# Finding a target volume per atom among crystals of space group I4mm

To find a crystal with a volume per atom of 12.088 Å³, within 1.000 Å³, candidates from a set of 10 crystals of space group I4mm are calculated one by one. The calculations use r2SCAN in VASP 6.6.1.

Below, the candidates are listed with their mean atomic mass, which did not need to be calculated for the search.

| candidate | mean atomic mass (u) |
|---|---|
| Sn4PbTe3S2 | 112.90 |
| Ba4BiPS | 117.33 |
| Sr4Cu4Se2SOF4 | 55.42 |
| Ba4BiPO | 115.04 |
| Hg4PbSe2S3 | 126.37 |
| CeCdCuO4 | 54.30 |
| LuYCl5F | 57.52 |
| Ba4BiPSe | 124.03 |
| Nb2WCN2 | 68.28 |
| BaCa3Nb2Al2O12 | 34.47 |

Earlier results for crystals of space group I4mm show that those with a higher mean atomic mass mostly have a larger volume per atom. This guides the choice of candidates.

The first candidate is Sr4Cu4Se2SOF4, and its volume per atom comes out as 16.821 Å³.

Too high, so the next choice is BaCa3Nb2Al2O12, whose mean atomic mass is lower (34.47 u). The result is 11.882 Å³.

With this result the search is complete. It took two runs in total.